Which of 10 crystals of space group I-4m2 has a band gap of 0.26 eV, within 0.04 eV? We calculate the band gap with PBEsol in GPAW 26.7.0, one candidate at a time. The crystal structures come from an earlier relaxation with PBE. For every candidate, the mean atomic mass is known in advance:

```
candidate	mean atomic mass (u)
MnFePt2	125.2
Y2GeS4	54.1
Li2FeNiO4	24.1
GaGeBiSe4	95.3
GaIn2P3	65.4
InGeBiTe4	129.5
AlGa2As3	65.2
HfSi2PbO8	47.5
GaIn2As3	87.4
Sc2GeTe4	96.1
```

The choice follows a trend seen in earlier results for crystals of space group I-4m2. Those with a higher mean atomic mass mostly have a smaller band gap.

The search begins with HfSi2PbO8, whose band gap is 1.12 eV. The value is too high. Next comes MnFePt2, with a higher mean atomic mass of 125.2 u, and it gives 0.00 eV. By a straight line through the last two results, the target lies near a mean atomic mass of 107.2 u. Closest among those left is Sc2GeTe4 with 96.1 u, and it gives 0.25 eV. This is the crystal sought. The search takes three runs in all.